## Identification of a crystal with a target formation energy among crystals of space group Imm2

Calculations with PBEsol in VASP 6.6.1 are used to search 11 crystals of space group Imm2 for one with a formation energy of -1.24 eV/atom, within 0.03 eV/atom. Only one candidate is calculated at a time. The volume per atom of each candidate is known from earlier calculations and is listed in the table below.

```
candidate      volume per atom (Å³)
TaNbAsP                        16.3
TiTaNbC3                       10.6
CdHgPb6Te6Se2                  31.7
Ta2SeC                         14.2
ZnFe2Co3O8                      9.3
In5Ni6Pd                       16.3
NaLi2N3O6                      11.2
Al4BSb5                        26.8
TaNbCrC3                       10.3
GaIn4N5                        14.6
Hf2TaC                         16.2
```

Earlier results for crystals of space group Imm2 show a tendency for a larger volume per atom to go with a higher formation energy, and this tendency guides the search.

The search is begun with GaIn4N5, for which -0.11 eV/atom is obtained. The value lies above the target. A candidate with a smaller volume per atom is therefore needed, and ZnFe2Co3O8, with 9.3 Å³, is calculated, giving -1.24 eV/atom. Since the target of -1.24 eV/atom is met within the tolerance, this crystal is taken as the answer.